Which of these 9 crystals of space group P31m has a longitudinal speed of sound of 4.16 km/s, within 0.10 km/s? The longitudinal speed of sound is calculated for one candidate at a time with MACE-MPA-0 in MACE. For reference, the table below gives the volume per atom of the candidates, taken from earlier calculations.

| candidate | volume per atom (Å³) |
|---|---|
| Zn6Te5Se | 28.753 |
| Al6As3P2N | 19.675 |
| Zn6Te5O | 25.669 |
| ZnBe3Cd2Te3Se3 | 25.222 |
| Mg2Zn3CdO6 | 12.964 |
| Sc2AlGa3N6 | 12.358 |
| Zn6Te5S | 28.058 |
| Al6As3PN2 | 17.580 |
| HfV2Si3C6 | 11.589 |

We can use a trend seen before in crystals of space group P31m: a larger volume per atom mostly comes with a lower longitudinal speed of sound. It points to the next candidate.

The first candidate is HfV2Si3C6. Its longitudinal speed of sound comes out at 7.54 km/s. That is too high, so next is a crystal with a larger volume per atom. This is Zn6Te5O, at 25.669 Å³, and it gives 3.73 km/s. By a linear estimate, the target needs a volume per atom of about 24.080 Å³. Among the remaining crystals, ZnBe3Cd2Te3Se3 is closest at 25.222 Å³. Its result is 4.20 km/s. Found it after three runs. The search ends.